The task is to find, among 9 crystals that contain arsenic, a crystal whose density is 3.809 g/cm³, to within 0.050 g/cm³. Each candidate is calculated in turn with MACE-MPA-0 in MACE. Each candidate's mean atomic mass is known in advance. The values are as follows.

| candidate | structure | mean atomic mass (u) |
|---|---|---|
| Ga4As3P | P-43m | 66.8 |
| Al3Ga4As7 | Cm | 63.2 |
| Ga7InAs3P5 | Cm | 61.4 |
| Ga3InAs2P2 | Pmm2 | 67.0 |
| Ca3ZrAs2C | P-6m2 | 53.3 |
| BaLa3As3S | P-6m2 | 101.4 |
| Al8Ga2Sb5AsP4 | C2 | 58.1 |
| LaYCo4Au4As4 | Pm | 110.8 |
| GaInAs2 | P3m1 | 83.6 |

Among crystals that contain arsenic, earlier results show a general pattern: where the mean atomic mass is higher, the density is mostly higher as well. This helps guide the search.

1. The first candidate is Ga3InAs2P2, with a density of 4.701 g/cm³.
2. This is too high, so a crystal with a lower mean atomic mass comes next: Al8Ga2Sb5AsP4, with 58.1 u. It gives 3.840 g/cm³.

This matches the target within the tolerance, so this crystal is the one we were looking for.